Finding the biaxial strain in the (001) plane that gives ThB6 (Pm-3m) a chosen density

We want the density of ThB6 (Pm-3m) to come to 7.33 g/cm³, give or take 0.02 g/cm³, by changing the biaxial strain in the (001) plane. Each run is a calculation with r2SCAN in the unnamed code. Only the following settings are available for runs: -1.6, -0.8, 0, +0.8 and +1.6 %.

We begin at 0 % and obtain 7.11 g/cm³.
The value so far is too low. Since stretching a crystal usually lowers its density, the next setting should be −1.6 %. The run at −1.6 % gives 7.33 g/cm³.
Since this is within the tolerance, the search is finished after two runs.